## Locating a target value of surface energy among films that contain nitrogen

The aim of this search is to identify, among 10 films that contain nitrogen, one whose surface energy equals 0.4 J/m² to within 0.1 J/m². Each candidate was calculated individually with SIESTA 5.4.2 at the AM05 level.

The following table lists, for each candidate, the mean nearest-neighbour distance established in earlier calculations.

| candidate | crystal structure | film | mean nearest-neighbour distance (Å) |
|---|---|---|---|
| AlN(11-20) | wurtzite | 9.4 Å | 1.85 |
| Ba2N(10-11) | R-3m | 10.1 Å | 2.63 |
| Hf3C2N(001) | I4/mmm | 20.6 Å | 2.24 |
| YSc2N3(110) | I4/mmm | 9.3 Å | 2.21 |
| InN(110) | zinc blende | 12.5 Å | 2.15 |
| TiHgN2(11-20) | P3m1 | 6.9 Å | 1.92 |
| Cd2NF(11-20) | R-3m | 3.5 Å | 2.22 |
| ZrNF(110) | half-Heusler | 9.1 Å | 2.15 |
| SrZnNF(100) | P4/nmm | 3.7 Å | 2.20 |
| Na3N(11-20) | P6/mmm | 6.6 Å | 2.36 |

For films that contain nitrogen, earlier calculations indicate that the surface energy is mostly lower where the mean nearest-neighbour distance is larger. This relation informed the order in which candidates were examined.

The first calculation, for YSc2N3(110), yields a surface energy of 1.1 J/m². The value lies above the target. The next candidate, Na3N(11-20), has a larger mean nearest-neighbour distance of 2.36 Å and yields 0.5 J/m². Its value matches the target of 0.4 J/m² within the tolerance, so this is the crystal being looked for.